Biaxial strain in the (010) plane as a control parameter for the maximum zone-centre phonon frequency without LO shift of ScVMo2 (P2/m)

Aim of this experiment: find the biaxial strain in the (010) plane that brings the maximum zone-centre phonon frequency without LO shift of ScVMo2 (P2/m) to 300.70 cm⁻¹ (tolerance 0.90 cm⁻¹). Method: PBEsol, as implemented in the unnamed code. No settings other than -1.5, 0, +1.5 and +3 % can be used for a run.

At 0 %, the first calculation gives 298.10 cm⁻¹.

This is too low, and one point alone does not tell us which way to move. The second run, at -1.5 %, gives 301.11 cm⁻¹.

With this, the target of 300.70 cm⁻¹ is met within the tolerance, and the search stops.

Between the runs, an interpolation puts the exact target of 300.70 cm⁻¹ near -1.30 %.